Searching crystals that contain aluminium for a given Young's modulus

Among 15 crystals that contain aluminium, we look for one with a Young's modulus of 110.7 GPa, to within 6.0 GPa. Each candidate is calculated in turn, with SevenNet-l3i5 in SevenNet 0.13.0.

The table lists the formation energy of each candidate, as known from earlier calculations.

```
candidate            formation energy (eV/atom)
Al2Ga3InN6 (Pm)                         -0.6744
Al2Pt9Ge (P-3m1)                        -0.5617
V6AlP (Pm-3)                            -0.3893
Al3SbAs2 (Cm)                           -0.3603
Al2Ga2InAs5 (Cm)                        -0.3827
Al2GaInTe3Se (Immm)                     -0.2261
AlGaIn2O6 (P-6m2)                       -1.9937
AlNi7 (I4/mmm)                          -0.2153
Al2In3Sb3As2 (Imm2)                     -0.1950
TiAl3N4 (P-43m)                         -1.2866
Nb3Al3N8 (Pm)                           -0.9723
Zn2Al2O5 (P6_3/mmc)                     -2.2359
AlGa3Au2 (Pn-3m)                        -0.2762
NbAlO4 (I4_1/a)                         -2.6590
Al2GaAsP2 (Cm)                          -0.5325
```

We can use a trend from earlier results. For crystals that contain aluminium, the Young's modulus is mostly lower where the formation energy is higher. The first candidate is Al2Ga2InAs5, and its Young's modulus comes out as 74.6 GPa. The value is too low. Going to a lower formation energy, the next candidate is Nb3Al3N8 at -0.9723 eV/atom, giving 112.6 GPa. That does it: Nb3Al3N8 gives 112.6 GPa, within tolerance, after two runs.